We want the formation energy of Ba2S3 (I4_1md) at -1.916 eV/atom, within 0.003 eV/atom. Calculations with r2SCAN in VASP 6.6.1 tell us which share of Ba replaced by Sr achieves this. Runs are available at 0, 25, 50, 75 and 100 % and at no other setting, so the answer must be one of these.

At 0 %, our first run yields -1.938 eV/atom. Our first choice is the setting at one end of the range, and the result is too low. Only one side is left to search. We continue with 50 %, which gives -1.881 eV/atom. We fit a straight line to the last two runs and read off about 19 %. The run at 25 %, nearest to that, gives -1.917 eV/atom. That value lies close enough to the target, -1.916 eV/atom, and we stop after three runs.